Biaxial strain in the (0001) plane and the volume per atom of ZnCdHgS3 (P3m1)

At which biaxial strain in the (0001) plane does the volume per atom of ZnCdHgS3 (P3m1) reach 24.2 Å³, within 0.1 Å³? PET-MAD-S 1.6 calculations in UPET are used to find out. Runs are available only at -2, -1, 0, +1 and +2 %.

The search starts at 0 %, where the value is 23.6 Å³. The last result is too low. Given that stretching a crystal usually gives it more volume, the search continues with +1 %. The result there is 23.9 Å³.

A straight line through the last two runs reaches the target at about +2.0 %. The nearest available setting, +2 %, gives 24.2 Å³. This is within the tolerance, and the search ends.